At which pressure does the mean nearest-neighbour distance of FeCoNi (I4mm) reach 2.443 Å, within 0.003 Å? Calculations with PBE in VASP are used to find out. For this, the options are 0, 4, 8, 12 and 16 GPa, with nothing outside that list.

First up is 0 GPa, giving 2.486 Å.
The current value is too high. It is known that pressure usually brings the atoms closer together, so 8 GPa is the sensible next setting. It gives 2.457 Å.
By a linear estimate from the last two points, the target sits at about 11.9 GPa. The run at 12 GPa, the closest available, gives 2.444 Å.
That falls within tolerance, which finishes the search in three runs.

Here are all the runs from above, in the order they were carried out.

```
pressure (GPa)	mean nearest-neighbour distance (Å)
0	2.486
8	2.457
12	2.444
```